### Selecting from crystals of space group I-42d by minimum direct gap

The aim is to find, among 13 crystals of space group I-42d, one with a minimum direct gap of 1.861 eV (tolerance 0.100 eV). Candidates are calculated one by one using PBE0@PBE in GPAW 26.7.0. Geometry relaxation was done separately with PBEsol, and the resulting structures were used as they stood. Known values of mean atomic mass for all candidates:

| candidate | mean atomic mass (u) |
|---|---|
| GeS2 | 45.58 |
| ZnGeP2 | 49.99 |
| MgSiP2 | 28.58 |
| ZnSiAs2 | 60.83 |
| ZnSiP2 | 38.85 |
| MgSnAs2 | 73.21 |
| InAgS2 | 71.70 |
| La2PbS4 | 87.61 |
| LiAlTe2 | 72.28 |
| MgSiSb2 | 73.98 |
| InAlSb2 | 96.33 |
| MgSiN2 | 20.10 |
| AgGaS2 | 60.43 |

Earlier work on crystals of space group I-42d suggests that their mean atomic masses and minimum direct gaps mostly move in opposite directions, a higher mean atomic mass going with a smaller minimum direct gap. That guided the selection here.

La2PbS4 is calculated first and gives 4.088 eV. The value is above the target, so InAlSb2 is chosen for its higher mean atomic mass of 96.33 u. Its result is 1.817 eV. The result lies within the tolerance, which makes this the crystal being looked for.